We look for the biaxial strain in the (0001) plane that gives InGe2SbTe5 (P3m1) a mean nearest-neighbour distance of 2.966 Å, within 0.003 Å, using rVV10 calculations in the unnamed plane-wave code. For this exercise, the available settings are limited to -2.4, -1.2, 0, +1.2 and +2.4 %.

A first calculation at 0 % yields 2.979 Å. So far the result is too high, and it is known that stretching a crystal usually moves its atoms apart. The search therefore continues with -2.4 % and obtains 2.954 Å. From a linear estimate based on the last two runs, the target lies near -1.2 %. The closest setting we can use is -1.2 %, giving 2.966 Å. With this, the result is within the tolerance and we stop after three runs.